I wanted to find, among 8 crystals of two elements, one with a cohesive energy of 5.71 eV/atom give or take 0.10 eV/atom. Each candidate was calculated in turn with PBE+D3(BJ) in the unnamed plane-wave code. For each candidate, the volume per atom is known from earlier calculations and is shown below.

```
candidate,structure,volume per atom (Å³)
AlCl3,C2/m,22.47
HfO2,Pca2_1,11.22
TiS2,P-3m1,17.96
CoSi2,fluorite,12.44
Ti3Al,P6_3/mmc,15.91
ZnS,P6_3mc,19.42
MgF2,Pa-3,10.28
AlIr,CsCl type,13.30
```

Among crystals of two elements, a larger volume per atom has mostly gone with a lower cohesive energy in earlier results. I relied on that when picking candidates. The first run, on ZnS, gives 3.21 eV/atom. That is too low. The next candidate has a smaller volume per atom. It is AlIr, at 13.30 Å³, and it gives 6.89 eV/atom. A linear estimate from the last two results gives a volume per atom of roughly 15.26 Å³, so I went with Ti3Al (15.91 Å³), the closest left, and got 5.66 eV/atom. So this is the crystal I was looking for.